Exercise: at which share of C replaced by N does the density of HfC (rock salt) reach 12.906 g/cm³, within 0.060 g/cm³? We answer this with calculations using CHGNet 0.3.0 in the chgnet package. A calculation is possible at 0, 25, 50, 75 and 100 %, but at no other setting.

The first setting is 0 %. The value there is 12.583 g/cm³.

Since the first run sits at the end of the range and gives a value that is too low, only one direction is open. We try 25 %. This gives 12.871 g/cm³. The target of 12.906 g/cm³ is reached within the tolerance. The search ends after two runs.